Among 12 crystals of space group P3m1, we seek one whose minimum optical phonon frequency is 70.2 cm⁻¹, within 4.0 cm⁻¹. Calculations with PBE in GPAW check the candidates one at a time. The table below gives the mean atomic mass of each candidate, which is known in advance.

```json
[
  {"candidate": "Mg2ZnCdO4", "mean atomic mass (u)": 36.30},
  {"candidate": "Mg2ZnAsP", "mean atomic mass (u)": 43.98},
  {"candidate": "ZnHgSe2", "mean atomic mass (u)": 105.98},
  {"candidate": "GeSnPb2", "mean atomic mass (u)": 151.44},
  {"candidate": "AlInBAs3", "mean atomic mass (u)": 62.90},
  {"candidate": "InAlN2", "mean atomic mass (u)": 42.45},
  {"candidate": "MgZnSeS", "mean atomic mass (u)": 50.18},
  {"candidate": "MgCdS2", "mean atomic mass (u)": 50.21},
  {"candidate": "Hg4TeSeS2", "mean atomic mass (u)": 134.13},
  {"candidate": "Ge5Sn3", "mean atomic mass (u)": 89.91},
  {"candidate": "Hg4TeSe2S", "mean atomic mass (u)": 140.00},
  {"candidate": "ZnCdO2", "mean atomic mass (u)": 52.45}
]
```

Among crystals of space group P3m1, a higher mean atomic mass mostly goes with a lower minimum optical phonon frequency, according to earlier results. The search uses this to pick the next candidate. The first candidate is Hg4TeSe2S. Its minimum optical phonon frequency comes out at 17.8 cm⁻¹. Too low. Ge5Sn3 has a lower mean atomic mass, namely 89.91 u, so it comes next. It gives 30.7 cm⁻¹. That falls short. Next is MgZnSeS, whose mean atomic mass is lower at 50.18 u. The calculation yields 70.8 cm⁻¹. So the search has found its crystal. It took three runs.